# Biaxial strain in the (0001) plane required for a target c-axis product of resistivity and mean free path in Ta2C (CdI2 type)

Calculations with r2SCAN in the unnamed code were used to find the biaxial strain in the (0001) plane at which the c-axis product of resistivity and mean free path of Ta2C (CdI2 type) came to 18.66 ×10⁻¹⁶ Ω m², to within 0.10 ×10⁻¹⁶ Ω m². Runs were available for -3.6, -2.4, -1.2 and 0 %, and only for these.

A first run was made at -3.6 %. It gave 21.58 ×10⁻¹⁶ Ω m². The first run used a setting at one end of the range and gave a value that was too high. The search therefore moved to the only side left and tried -2.4 %, which gave 20.31 ×10⁻¹⁶ Ω m². A straight line through the last two runs reached the target at about -0.8 %. The nearest available setting was -1.2 %, which gave 20.05 ×10⁻¹⁶ Ω m². Since the last step had not gone far enough, the search continued to 0 %. The result was 18.71 ×10⁻¹⁶ Ω m². The search ended here, since the result was within the tolerance.

The following table records every run in the order it was made.

```
strain (%)  c-axis product of resistivity and mean free path (×10⁻¹⁶ Ω m²)
-3.6                                                                 21.58
-2.4                                                                 20.31
-1.2                                                                 20.05
0                                                                    18.71
```